At what biaxial strain in the (001) plane does the minimum direct gap of La3YO6 (Pm) reach 3.770 eV, within 0.008 eV? Calculations with LDA in CP2K were used to find out. Structures were relaxed with PBEsol first, and the properties were then calculated on those fixed structures with a different method. Bear in mind that we can only look at -3, -2, -1 and 0 %, since those are the settings for which runs can be done here.

At 0 %, the starting point, the result is 3.854 eV. The first run sat at one end of the available settings and its value came out too high. That leaves only the settings on one side, so the next run uses -2 %, which gives 3.766 eV. That meets the target within the tolerance, which ends the search after two runs. Interpolation between the runs gives about -1.91 % as the setting for exactly 3.770 eV.